Screening of nitrogen-doped crystals for maximum gap near the Fermi level

The search seeks, among 13 nitrogen-doped crystals, one with a maximum gap near the Fermi level of 1.27 eV to within 0.09 eV, calculating each candidate in turn with PBEsol in VASP 6.6.1. The change in volume per atom of each candidate, known from earlier calculations, is listed below.

\begin{tabular}{lrrr}
\hline
candidate & crystal structure & defect & change in volume (\%) \\
\hline
MgZnTe2 & P3m1 & N-doped, cell of 36 atoms & -4.993 \\
LaScTa2O8 & Cm & N-doped, cell of 24 atoms & -0.304 \\
ScAlCO & R-3m & N-doped, cell of 32 atoms & -0.807 \\
Si2SnC3 & P3m1 & N-doped, cell of 24 atoms & -0.980 \\
HfTiO4 & Pmn2\_1 & N-doped, cell of 24 atoms & 0.461 \\
PtS & P4\_2/mmc & N-doped, cell of 32 atoms & -2.556 \\
LiAsO3 & R-3 & N-doped, cell of 40 atoms & 0.650 \\
Nb4Ag2O11 & R3c & N-doped, cell of 34 atoms & 0.667 \\
ZrTi3O8 & Cm & N-doped, cell of 36 atoms & 0.299 \\
Zr2HfTiO8 & Pm & N-doped, cell of 24 atoms & 0.816 \\
HfSnO4 & Cmmm & N-doped, cell of 24 atoms & 1.104 \\
Zr2HfGeO8 & I-4 & N-doped, cell of 24 atoms & 1.424 \\
ZrTiO4 & C2/m & N-doped, cell of 36 atoms & 0.307 \\
\hline
\end{tabular}

The choice is guided by earlier results for nitrogen-doped crystals, in which the maximum gap near the Fermi level is mostly larger where the change in volume per atom is larger.

1. Starting with N-doped Zr2HfGeO8, the result is 2.66 eV.
2. The value is too high. N-doped ScAlCO is calculated next, because its change in volume per atom of -0.807 % is smaller. The result is 0.44 eV.
3. A straight line through the last two results puts the target at a change in volume per atom of about 0.027 %. Of those left, N-doped ZrTi3O8 comes nearest (0.299 %) and gives 1.31 eV.

It is thus the crystal sought, found after three runs.